Target: a mean nearest-neighbour distance of 2.580 Å for NbPSe (Immm), tolerance 0.003 Å. Variable: strain along [010] under uniaxial stress. Calculations: PET-MAD-S 1.6 in UPET. The set of permitted settings is 0, +1, +2 and +3 %. Runs outside this set are not possible.

Run 1 at 0 %: 2.530 Å. Value so far: too low. Known behaviour: stretching a crystal usually moves its atoms apart. Next setting: +1 %, result 2.553 Å. A straight line through the last two runs reaches the target at about +2.2 %. The nearest available setting is +2 %, which gives 2.581 Å. The target of 2.580 Å is met within tolerance, and the search stops here.